**Search for the thickness of a hydrogen-capped film with (110) faces that gives SiGe (zinc blende) a target band gap**

The question is at which thickness of a hydrogen-capped film with (110) faces the band gap of SiGe (zinc blende) reaches 0.694 eV, within 0.050 eV. Calculations with LDA in VASP answer it. The crystal structures had been relaxed with PBE before these calculations. Only the settings 4, 9.9, 15.9 and 21.8 Å are available for runs.

Run 1: 9.9 Å. Result: 1.014 eV. This is above the target. A second point is needed to see the trend. It is taken at 15.9 Å and gives 0.817 eV. The result moved toward the target but did not reach it. So the search continues to 21.8 Å. It gives 0.697 eV. The condition is fulfilled. No further runs are needed.